Calculations with PBEsol, performed in Quantum ESPRESSO, are used to find the biaxial strain in the (010) plane that brings the band gap of Ta2NbSbO10 (Pm) to 1.657 eV within 0.020 eV. Runs can be carried out at 0, +1.5, +3 and +4.5 % and at no other settings.

The initial run is performed at 0 % and gives 1.893 eV. Since the value at the extreme setting used first was too high, the search was continued on the only remaining side, with +3 %. A value of 1.645 eV was obtained. This is within the tolerance of the target, 1.657 eV, and the search was ended after two runs.